Find, with PBE in FLEUR MaX-R8.1, the pressure that gives CaF2 (fluorite) an effective hole mass of 1.82 mₑ within 0.01 mₑ. The crystal structures were relaxed beforehand with PBEsol. The search is restricted to the settings 0, 2, 4 and 8 GPa.

First, at 0 GPa, the result is 1.96 mₑ. With the extreme setting the value is too high, which leaves settings on one side only. 2 GPa comes next and gives 1.90 mₑ. Drawing a straight line through the last two results gives roughly 4.7 GPa. The closest setting, 4 GPa, yields 1.87 mₑ. A straight line through the last two runs reaches the target near 7.3 GPa. The nearest available setting, 8 GPa, gives 1.82 mₑ. This is within the tolerance of the target, so the search ends.